# Target volume per atom of NbGa3 (I4/mmm): scan over biaxial strain in the (001) plane

The question was at which biaxial strain in the (001) plane the volume per atom of NbGa3 (I4/mmm) would come to 16.05 Å³, with a tolerance of 0.04 Å³. Calculations with r2SCAN in the unnamed code were used to answer it. Runs could be carried out only at -1.5, -0.75, 0, +0.75 and +1.5 %.

A first run was made at 0 %. It gave 15.67 Å³. So far the value had been too low. It is established that stretching a crystal usually gives it more volume, so +0.75 % was chosen for the next run, and it gave 15.86 Å³. From the last two runs, a linear estimate placed the target near +1.50 %. We used the closest available setting, +1.5 %, and obtained 16.04 Å³. With 16.04 Å³ at +1.5 %, the target of 16.05 Å³ was met, after three runs.

For reference, the runs described above are given below in the order in which they were performed.

```
strain (%)  volume per atom (Å³)
0                          15.67
0.75                       15.86
1.5                        16.04
```